## Searching crystals that contain rubidium for a chosen minimum direct gap

This search goes through 14 crystals that contain rubidium, calculating one minimum direct gap at a time with HSE06@PBE in GPAW, until one comes within 0.3 eV of 5.5 eV. The structures used here come from an earlier relaxation with PBE, not with the method of the present calculations.

For every candidate, the mean atomic mass is already known. It is given in the following table.

<table>
<tr><th>candidate</th><th>mean atomic mass (u)</th></tr>
<tr><td>Rb2Mg2BiSb (P4mm)</td><td>91.71</td></tr>
<tr><td>RbKCa2F6 (Fm-3m)</td><td>31.87</td></tr>
<tr><td>Rb2ClF (Pma2)</td><td>56.35</td></tr>
<tr><td>RbSrLaWO6 (F-43m)</td><td>59.18</td></tr>
<tr><td>CsRbF2 (R-3m)</td><td>64.09</td></tr>
<tr><td>RbAu3O2 (P-3m1)</td><td>118.06</td></tr>
<tr><td>RbBiO2 (C2/c)</td><td>81.61</td></tr>
<tr><td>RbZnF3 (cubic perovskite)</td><td>41.57</td></tr>
<tr><td>CsRbMg2Cl6 (P-6m2)</td><td>47.97</td></tr>
<tr><td>Cs3Rb2Cl5 (P4/mmm)</td><td>74.69</td></tr>
<tr><td>RbO (Immm)</td><td>50.73</td></tr>
<tr><td>Rb2BrCl (P4/mmm)</td><td>71.57</td></tr>
<tr><td>RbSnCl3 (cubic perovskite)</td><td>62.11</td></tr>
<tr><td>CsRbGeF6 (P3m1)</td><td>45.00</td></tr>
</table>

Earlier results for crystals that contain rubidium show that those with a higher mean atomic mass mostly have a smaller minimum direct gap. We use this to guide the choice of the next candidate.

First, we calculate RbZnF3. The result is 7.1 eV. That is too high. Moving to a higher mean atomic mass, we take Rb2ClF, whose mean atomic mass is 56.35 u. Its result is 6.2 eV. Drawing a straight line through the previous two points, the target should be near a mean atomic mass of 67.85 u. The nearest remaining candidate is Rb2BrCl, at 71.57 u, which gives 5.3 eV. This crystal is the one we were looking for, so the search ends after three runs.